# Screening crystals that contain germanium by their density

The target is a density of 3.42 g/cm³, with a tolerance of 0.20 g/cm³. There are 11 crystals that contain germanium to choose from. We calculate them one at a time, with LAK in VASP. The table below lists the mean atomic mass of every candidate. These values are already known.

```
candidate,structure,mean atomic mass (u)
NbGe2,P6_222,79.4
SrAl2Ge2,P-3m1,57.4
MgGeN2,R3m,31.2
GeSb2S4,R-3m,63.5
Si5Ge3,Amm2,44.8
Si2GeN4,P2_1/m,26.4
TiTaSiGe,Pm,82.4
Hf5W3Si6Ge2,Pmm2,109.9
ZrGeO4,R-3m,38.0
MgGeO3,Cm,29.0
Si2GeSnO8,Immm,31.3
```

We can use earlier results for crystals that contain germanium. In these, a higher mean atomic mass usually comes with a higher density. So the mean atomic mass helps us choose.

First we calculate GeSb2S4. The result is 4.26 g/cm³. The result is above what we want. We turn to SrAl2Ge2, which has a lower mean atomic mass of 57.4 u. Its calculation gives 4.01 g/cm³. A straight line through the last two results puts the target at a mean atomic mass of about 43.0 u. Of the remaining candidates, Si5Ge3 comes nearest (44.8 u), and it gives 3.43 g/cm³. This crystal is the one we wanted. The search ends after three runs.